**Search over biaxial strain in the (110) plane for a set density in GaAs (zinc blende)**

For GaAs (zinc blende), the question is which biaxial strain in the (110) plane gives a density of 5.19 g/cm³, to within 0.02 g/cm³. It is answered with PBEsol calculations in Quantum ESPRESSO 7.5. No settings other than -1, 0, +1 and +2 % are available for calculation.

First run: 5.30 g/cm³ at 0 %. +1 % is chosen next because the value is too high and stretching a crystal usually lowers its density. It gives 5.22 g/cm³. That moved towards the target but fell short. Going further, to +2 %, gives 5.14 g/cm³. The target of 5.19 g/cm³ sits between the results for +1 % and +2 %, two neighbouring settings, and neither is close enough. +1 % gives the nearer value, 5.22 g/cm³. A linear fit between the two suggests about +1.4 %.

Each run mentioned above appears in the following table, earliest first.

| strain (%) | density (g/cm³) |
|---|---|
| 0 | 5.30 |
| 1 | 5.22 |
| 2 | 5.14 |